# Dependence of the band gap of ScAl2GaO6 (R3) on biaxial strain in the (0001) plane

At which biaxial strain in the (0001) plane does the band gap of ScAl2GaO6 (R3) equal 4.883 eV, within 0.040 eV? LDA calculations in CP2K are used to answer this. The crystal structures had been relaxed with PBEsol before these calculations. Runs are available at -2, -1, 0, +1 and +2 % and at no intermediate or further settings.

A first run at 0 % results in 4.546 eV. Because the value is too low and one point does not give the direction, the next run is at +1 %. The result is 4.269 eV.

The straight line through the two most recent results crosses the target at about -1.2 %. At -1 %, the nearest setting available, the result is 4.740 eV. A linear estimate based on the last two runs gives -1.6 %. This is rounded to the nearest available setting, -2 %, which gives 4.883 eV. This meets the target within the tolerance. The search stops here, with four runs made in total.